The question here is which pressure brings the volume per atom of ZnSnSb2 (I-42d) to 28.941 Å³ within 0.100 Å³, and we address it with PBEsol in VASP. Only the settings 0, 1, 2 and 4 GPa were available for the calculations, and any answer must be drawn from them.

We begin at 2 GPa, which yields 29.899 Å³.

The value so far was too high. Because pressure lowers the volume per atom, the next run used 4 GPa, which gave 28.918 Å³. That is close enough to the target of 28.941 Å³, and the search is complete after two runs.